Our goal here: a band gap of 5.49 eV for SiO2 (I-42d), within 0.03 eV, by choosing the right biaxial strain in the (100) plane. All runs are done with optB88-vdW in VASP. We did not relax the structures with the same method. They had already been relaxed with HSE06. The available settings are -2.4, -1.2, 0, +1.2 and +2.4 %. Nothing in between can be computed.

The first run, at 0 %, gives 5.64 eV. We are above the target and do not yet know which way to go, so we also run at +2.4 %. That gives 5.35 eV.

A straight line through the last two runs reaches the target at about +1.2 %. The nearest setting available is +1.2 %, which gives 5.50 eV. That is close enough to 5.49 eV, and the search ends after three runs.